Search for the pressure that gives TaIrO4 (P2_1/c) the wanted change in volume per atom

Using the unnamed code with r2SCAN, a series of runs for TaIrO4 (P2_1/c) was made to locate the pressure that gives a change in volume per atom of −1.5 % to within 0.2 %. Only the settings 5, 10, 15 and 20 GPa were accessible in the calculations.

A value of −5.7 % is obtained in the first run, at 20 GPa.

At the outermost setting the value already fell short of the target, which leaves settings on one side only. Of these, 15 GPa is run next, with a result of −4.4 %.

The linear estimate based on the last two runs is about 3.8 GPa. Running at the nearest available setting, 5 GPa, yields −1.6 %.

With this value inside the tolerance, the search is complete.

Listed in the following table, in the order in which they were carried out, are all runs described above.

| pressure (GPa) | change in volume (%) |
|---|---|
| 20 | −5.7 |
| 15 | −4.4 |
| 5 | −1.6 |